Which of 12 crystals with the rock-salt structure has a Fermi velocity of 9.609 ×10⁵ m/s, within 0.300 ×10⁵ m/s? The Fermi velocity is calculated with PBE in CP2K, one candidate at a time. Relaxation of the structures was done separately, with PBEsol, before the present calculations.

The table gives the known mean atomic mass for every candidate.

```
candidate  mean atomic mass (u)
HfSi                        103
SnSb                        120
CrN                          33
NiO                          37
ZrC                          52
CoO                          37
LaTe                        133
HfGe                        126
NbC                          52
HgSe                        140
PdSe                         93
ScS                          39
```

Earlier results for crystals with the rock-salt structure show that those with a higher mean atomic mass mostly have a higher Fermi velocity. This guides the choice.

The calculation for NiO, the first candidate, yields 2.876 ×10⁵ m/s.

Since the value is too low, the search moves to a higher mean atomic mass. SnSb, with 120 u, gives 13.585 ×10⁵ m/s.

A straight line through the last two results puts the target at a mean atomic mass of about 89 u. Of the remaining candidates, PdSe is nearest, with 93 u. It gives 9.539 ×10⁵ m/s.

This is the crystal sought. The search ends after three runs.